# Volume per atom of SnSeS (P6_3mc) as a function of biaxial strain in the (0001) plane

This search looks for the biaxial strain in the (0001) plane that gives SnSeS (P6_3mc) a volume per atom of 24.439 Å³, with a tolerance of 0.030 Å³. All runs use PET-OMat-S+D3(BJ) in UPET. Runs are available only at 0, +1, +2 and +3 %.

The first run, at 0 %, gives 24.188 Å³. It is known that stretching a crystal usually gives it more volume. The value so far being too low, +2 % was chosen next and gave 24.695 Å³. A linear estimate points to roughly +1.0 %, so the next run is at the nearest setting, +1 %. It gives 24.452 Å³. The value is close enough to the target, so no further run is needed. The search took three runs.